The question is which pressure gives InTe (rock salt) a volume per atom of 28.07 Å³, within a tolerance of 0.10 Å³. Each step is a calculation with PBEsol, carried out in Quantum ESPRESSO 7.5. Because runs can only be performed at 0, 1, 2 and 4 GPa, the question comes down to choosing among these settings.

Starting at 0 GPa, the calculation returns 29.07 Å³. It is known that pressure lowers the volume per atom. Since the value found so far is too high, the search shifts accordingly to 1 GPa, where the result is 28.50 Å³. A linear estimate from the last two runs points to roughly 1.8 GPa, so the next run uses the nearest available setting, 2 GPa, and yields 28.00 Å³. This result is close enough to the target of 28.07 Å³, and the search stops.